Among 12 crystals that contain gallium, the task is to find a crystal whose band gap is 0.62 eV to within 0.08 eV. The band gap is calculated with LDA, in SIESTA, candidate by candidate. All structures were relaxed with r2SCAN before these calculations.

Known values of mean atomic mass for all candidates are as follows.

| candidate | mean atomic mass (u) |
|---|---|
| YSc6GaN8 (P-1) | 34 |
| Ga3In5Au4 (P-43m) | 131 |
| AlGaInN3 (P6_3mc) | 42 |
| Ga5InAs6 (P3m1) | 76 |
| TaNbGa2O8 (Cm) | 45 |
| AlGa4As5 (Imm2) | 68 |
| ZnGa4CdO8 (F-43m) | 42 |
| Al2Ga3P5 (R3m) | 42 |
| AlGaSbAs (P3m1) | 73 |
| Ga2In5Sb7 (R3m) | 112 |
| AlGaRh2 (P-3m1) | 76 |
| Ga7Sb4As3 (Cm) | 86 |

Earlier results for crystals that contain gallium show that those with a higher mean atomic mass mostly have a smaller band gap, which guides the choice.

The first candidate is Ga2In5Sb7, with a band gap of 0.00 eV. That is too low. The next candidate has a lower mean atomic mass: Ga7Sb4As3 (86 u), which gives 0.00 eV. The result falls short, so a lower mean atomic mass is tried: AlGa4As5, at 68 u, gives 0.66 eV. This crystal is the one sought, and the search ends.